Adjustment of pressure to a target maximum atomic spin moment in CrB2 (P6/mmm)

For CrB2 (P6/mmm), the pressure is sought at which the maximum atomic spin moment equals 0.67 μB within a tolerance of 0.02 μB. The calculations use PBE in Quantum ESPRESSO. At settings other than 0, 4, 8 and 16 GPa, no runs could be done.

Starting at 8 GPa, one obtains 0.87 μB. As the value is too high and its dependence on the setting is not yet known, a second calculation is performed at 16 GPa. It yields 0.68 μB. The result therefore agrees with the target of 0.67 μB within the tolerance, and no further run is needed.